Screening films that contain aluminium by electron affinity

The search asks which of 13 films that contain aluminium has an electron affinity of 3.86 eV, within 0.07 eV. The electron affinity is calculated with PBE in SIESTA, one candidate at a time. The geometries come from an earlier relaxation with PBEsol and were kept as they were for the present calculations. The table below shows the band gap of every candidate, as known from earlier calculations.

| candidate | crystal structure | film | band gap (eV) |
|---|---|---|---|
| YAlInN3(11-20) | P3m1 | 8.1 Å | 0.86 |
| AlAs(10-10) | wurtzite | 13.9 Å | 1.53 |
| AlAuO2(11-20) | R-3m | 5.8 Å | 0.82 |
| Al3In2P5(100) | Imm2 | 6.0 Å | 0.59 |
| Al2Ga3AsP4(010) | Cm | 7.8 Å | 1.22 |
| AlGa2N3(110) | – | 10 Å, Al at the surface | 1.85 |
| Al5As2P3(110) | – | 10 Å, As at the surface | 0.81 |
| Sc3AlInN5(110) | I4mm | 8.9 Å | 0.84 |
| AlGa2P3(100) | Imm2 | 3.9 Å | 1.99 |
| Al2GaAsP2(11-20) | P3m1 | 3.9 Å | 2.03 |
| ScAl2Ga3N6(10-10) | P31m | 4.8 Å | 1.78 |
| LaAlH6(11-20) | R-3m | 12.9 Å | 2.27 |
| Al2InN3(10-10) | – | 8 Å, In at the surface | 0.61 |

The choice of candidates followed a trend seen in earlier results for films that contain aluminium, where a larger band gap mostly comes with a smaller electron affinity.

1. The first candidate is AlGa2N3(110), which gives 3.62 eV.
2. To bring the value up, the search turns to ScAl2Ga3N6(10-10), which has a smaller band gap of 1.78 eV. Its result is 3.86 eV.

That result matches the target of 3.86 eV, so this crystal is the one that was sought.